### Finding the strain along [11-20] under uniaxial stress that sets the density of Si4SnC5 (P3m1)

We ask at which strain along [11-20] under uniaxial stress the density of Si4SnC5 (P3m1) reaches 4.127 g/cm³, within 0.006 g/cm³. PBEsol calculations in Quantum ESPRESSO answer this. Calculations are available only at 0, +1.5, +3 and +4.5 %.

We start at 0 %. This gives 4.243 g/cm³.

Because stretching a crystal usually lowers its density, a result that is too high points to +1.5 %. That setting gives 4.200 g/cm³.

A linear estimate from the last two runs gives about +4.0 %. We run at +4.5 %, the closest setting, and obtain 4.123 g/cm³.

The result lies within the tolerance. The search ends after three runs.

The table below lists all runs in the order in which they were made.

```
strain (%),density (g/cm³)
0,4.243
1.5,4.200
4.5,4.123
```